There are 11 crystals that contain oxygen to choose from. We want one with a band gap of 4.92 eV, give or take 0.10 eV. Each candidate is calculated in turn with HSE06@PBE in GPAW. These calculations start from structures that were already relaxed with PBEsol. The table below gives the mean atomic mass of each candidate, which is known in advance.

```
candidate          mean atomic mass (u)
Ga4GeO8 (C2/m)                    36.89
La4SeS3O4 (Cm)                    66.23
Na2TaNbO6 (P4/m)                  41.58
SiSn3O8 (R-3)                     42.68
Al3Ga3WO12 (R3)                   35.05
ZnGeO2 (Cmc2_1)                   42.50
BaSb2O6 (P-31m)                   52.98
CsLiTa2O6 (Fm-3m)                 59.77
Sr2SO (R-3m)                      55.82
Al2SnO5 (Cmcm)                    31.58
Ta2O5 (I4/mmm)                    63.13
```

For crystals that contain oxygen, earlier results point one way. When the mean atomic mass is higher, the band gap is mostly smaller. That helps decide which candidate to try.

We start with La4SeS3O4. The result is 2.00 eV. The result is below the target. We turn to a crystal with a lower mean atomic mass: Al3Ga3WO12, at 35.05 u. Its result is 4.88 eV. This is the crystal the search was looking for.